The question here is which of 12 crystals that contain oxygen has a density of 5.549 g/cm³, within 0.200 g/cm³. We calculate the density for one candidate at a time, using PBE in VASP 6.6.1. We start from the known mean atomic mass of each candidate, listed here.

| candidate | structure | mean atomic mass (u) |
|---|---|---|
| Ga3O4 | P-43m | 39.02 |
| AlO2 | P-4n2 | 19.66 |
| MgZn4O | I4/m | 50.30 |
| Y3NbO2 | P4/mmm | 65.27 |
| Zn2O | P3m1 | 48.92 |
| BiO4 | I-43m | 54.60 |
| Y3NbO2 | P6/mmm | 65.27 |
| K2ZrO2 | Immm | 40.28 |
| Al4O | P6/mmm | 24.79 |
| Ga3O2 | Pm-3m | 48.23 |
| Rb4O | I4/m | 71.57 |
| ZrO | P-62m | 53.61 |

Among crystals that contain oxygen, a higher mean atomic mass mostly goes with a higher density, according to earlier results. This guided which candidate to try next. We start with Ga3O4, which gives 4.775 g/cm³. Too low, so we move to a higher mean atomic mass. The candidate Ga3O2 has 48.23 u and gives 4.698 g/cm³. Here the result for Ga3O2 went against the trend in mean atomic mass, moving away from the target. We take this into account and continue. To bring the value up, we take ZrO, which has a higher mean atomic mass (53.61 u). This gives 6.832 g/cm³. A linear estimate from the last two results gives a mean atomic mass of about 50.38 u. The closest remaining candidate is MgZn4O, at 50.30 u. It gives 5.565 g/cm³. That matches the target of 5.549 g/cm³, and the search stops after four runs.